## Search among crystals that contain chlorine for a set Debye temperature

There are 14 crystals that contain chlorine. We need one with a Debye temperature of 192.43 K within 20.00 K. Each candidate is run separately with SevenNet-l3i5 in SevenNet. The mean atomic mass of each candidate is already known:

```
candidate,mean atomic mass (u)
BaCNClO (P2_1/m),43
Rb6Br5Cl (C2/m),79
CsRbClF (P4mm),68
Na6BrCl5 (Cmmm),33
KBe2BCl2O3 (R32),21
Cs2MoCl6 (Fm-3m),64
Al2Cl3F3 (Fmmm),27
Cs2WCl6 (Fm-3m),74
Na4InBH8Cl2O8 (P-4m2),18
CdPtCl6 (R-3),65
NaCl (rock salt),29
CsRbTiCl6 (F-43m),53
CuCl (wurtzite),49
Na6Se2ClO8F (Fm-3m),27
```

Guide for the choice: among crystals that contain chlorine, a higher mean atomic mass has mostly come with a lower Debye temperature in earlier results.

We start with CsRbClF. Result: 111.83 K. The value falls short. A crystal with a lower mean atomic mass should help. CsRbTiCl6, at 53 u, gives 127.49 K. Too low. Next is a crystal with a lower mean atomic mass: BaCNClO, at 43 u. It gives 239.85 K. The last two results, on a straight line, point to a mean atomic mass of about 47 u. CuCl (49 u) is nearest and gives 191.49 K. This is the crystal in question, and the search is done.